Strain along [0001] under uniaxial stress required for a target volume per atom in InBP2 (P3m1)

A target volume per atom of 17.82 Å³, with a tolerance of 0.01 Å³, is set for InBP2 (P3m1). The required strain along [0001] under uniaxial stress is located by calculations with PBEsol in VASP 6.6.1. Runs are restricted to 0, +1, +2 and +3 %.

The search is started at +1 %, where 17.79 Å³ is obtained. Because stretching a crystal usually gives it more volume, and the value so far is too low, the search was moved to +2 %. A value of 17.84 Å³ was found. Neither +1 % nor +2 % gives a result within the tolerance, although the target of 17.82 Å³ lies between them and no setting exists between the two. The best of them is +2 %, at 17.84 Å³. A straight line between their results meets 17.82 Å³ at about +1.6 %.